The aim is to find, among 11 crystals of space group Cmmm, one with a mean nearest-neighbour distance of 2.721 Å, within 0.020 Å. We calculate the mean nearest-neighbour distance for one candidate at a time with PBEsol in GPAW. Here is the mean atomic mass of every candidate, known beforehand:

```
candidate  mean atomic mass (u)
Al7Ir                        48
AgAu2                       167
VAlS4                        34
AlSbSe2O2                    56
ZrSnS4                       56
VW3Si8                       69
Ti3CN2                       31
Li6IBrCl4                    33
TiAl6Mo                      38
In3Ni2Au                    110
In3Ni2Ag                     95
```

Since earlier results for crystals of space group Cmmm show a higher mean atomic mass mostly going with a larger mean nearest-neighbour distance, the search follows that pattern when choosing candidates.

The search begins with AlSbSe2O2, at 2.130 Å. That is too low, so next comes a crystal with a higher mean atomic mass: AgAu2, at 167 u. It gives 2.724 Å. This crystal is the one we were after, and the search ends.